A wanted lattice parameter b for Ti2SiGe (Pmmm): finding the right pressure

A value of the pressure is looked for at which the lattice parameter b of Ti2SiGe (Pmmm) lies within 0.0040 Å of 3.7367 Å. The calculations are done in UPET 0.3.1 with PET-MAD-S 1.6. For this question, the settings at which runs can be carried out are 0, 5, 10 and 15 GPa, and no others.

To begin with, a calculation is made at 0 GPa. It gives 3.7648 Å. A value that is too high has been obtained. As pressure usually shortens the lattice parameters, the next run is made at 5 GPa. This run yields 3.7353 Å.

The required accuracy has been reached, and the search is finished with two runs. For exactly 3.7367 Å, a setting of about 4.76 GPa would be needed, if the runs are interpolated.